### A search among crystals of space group P3m1 for a given elastic constant C11

Among 13 crystals of space group P3m1, a crystal with an elastic constant C11 of 77 GPa, within 4 GPa, is sought. Each candidate is calculated in turn with rVV10 using the unnamed code. The table lists the volume per atom of the candidates, as obtained in earlier calculations.

```
candidate,volume per atom (Å³)
Ga3InSe4,26.8
SnBiBr,31.2
PbBr2,35.5
HfZnGe2O5,15.2
PtSnSe2S2,22.8
PbCl2,30.6
WSnSe2S2,22.4
Sc2GeSb2Te7,31.6
Ga4TeSe3,27.2
In4TeSeS2,30.4
Mo4Te7Se,25.9
Sc3GeSbSe7,25.4
PbI2,42.8
```

In earlier results for crystals of space group P3m1, the elastic constant C11 is mostly lower when the volume per atom is larger. This relation is used to select the next candidate.

The calculation for HfZnGe2O5, chosen first, gives an elastic constant C11 of 180 GPa. This is above the target, so the next candidate has a larger volume per atom: In4TeSeS2, with a volume per atom of 30.4 Å³. It gives 60 GPa. Drawing a straight line through the two latest results gives a volume per atom of roughly 28.2 Å³. Among the candidates left, Ga4TeSe3 (27.2 Å³) is closest and gives 77 GPa. The search ends here, since this crystal meets the target within the tolerance.